PET-MAD-S 1.6 calculations in UPET are run one candidate at a time to find which of 16 crystals of three elements has a transverse speed of sound of 2.48 km/s, within 0.10 km/s. Values of the mean nearest-neighbour distance from earlier calculations are collected below for all candidates.

| candidate | structure | mean nearest-neighbour distance (Å) |
|---|---|---|
| Sc4AlN5 | I4/m | 2.1387 |
| In2SbP | P3m1 | 2.6277 |
| SrCa3Mg8 | P3m1 | 3.3114 |
| TiNbN2 | C2/m | 2.1281 |
| Ba4ClF7 | Pm | 2.6233 |
| CaMgS2 | Fd-3m | 2.6895 |
| Ge2TeSe | P4/mmm | 2.9072 |
| Sc2InN3 | P4/mmm | 2.2447 |
| LiCuAu | Imma | 2.6404 |
| PtSn3S8 | R-3m | 2.4795 |
| GaAlAs2 | P-4m2 | 2.4566 |
| In2SbAs | R3m | 2.6900 |
| TaNb3P4 | C2 | 2.5373 |
| HfTiSi | P6_3/mmc | 2.6826 |
| Hf3CN2 | Immm | 2.2715 |
| GeSnS2 | R-3m | 2.7798 |

Guiding the choice here is a trend from earlier results for crystals of three elements, in which a larger mean nearest-neighbour distance mostly comes with a lower transverse speed of sound. HfTiSi is the first candidate. Its transverse speed of sound is 2.90 km/s. GeSnS2 follows, as its mean nearest-neighbour distance of 2.7798 Å is larger and the last result was too high. The result is 2.63 km/s. A straight line through the last two results puts the target at a mean nearest-neighbour distance of about 2.8338 Å. Of those left, Ge2TeSe comes nearest (2.9072 Å), and it gives 2.51 km/s. With the target of 2.48 km/s met within the tolerance, this crystal is the one that was looked for.